This section finds, by HSE06 calculations in the unnamed code, the pressure at which the lattice parameter a of NbAu2 (P6/mmm) comes within 0.0040 Å of 4.5745 Å. Calculations are available only at 0, 4, 8 and 12 GPa.

An initial calculation at 0 GPa gives 4.6590 Å. The result is too high. The next setting, 4 GPa, was taken on the side indicated by the fact that pressure usually shortens the lattice parameters. It gave 4.6278 Å. By a linear estimate from the two latest runs, the target lies at about 10.8 GPa. The run is made at 12 GPa, the nearest possible setting, and gives 4.5743 Å. The run at 12 GPa gives 4.5743 Å, which is within tolerance. The search is complete.